# Going through sheets that contain sulfur to hit a chosen interlayer binding energy

We're looking among 9 sheets that contain sulfur for one with an interlayer binding energy of 0.1039 J/m², to within 0.0060 J/m². We work through them one by one, using LDA in GPAW.

Earlier calculations give us the layer spacing for each candidate, listed here:

| candidate | form | layer spacing (Å) |
|---|---|---|
| GeSeS | parallel, S over Se | 6.54 |
| WTeS | turned 180°, S over Te | 7.16 |
| NbS2 | parallel, S over Nb | 5.87 |
| HfSeS | turned 180°, Se over S | 6.45 |
| ZrS2 | turned 180°, S over a deeper S | 5.74 |
| WS2 | parallel, S over W | 6.05 |
| TaS2 | turned 180°, S over Ta | 5.98 |
| SnS2 | parallel, S over a deeper S | 5.68 |
| WSeS | parallel, S over Se | 6.96 |

For sheets that contain sulfur, a larger layer spacing has mostly gone with a lower interlayer binding energy in earlier results, so that's a useful guide here. Starting with GeSeS, the result is 0.0899 J/m². Too low. Next is HfSeS, whose layer spacing is smaller at 6.45 Å, and it gives 0.1020 J/m². HfSeS comes out at 0.1020 J/m², within range of 0.1039 J/m². We're done after two runs.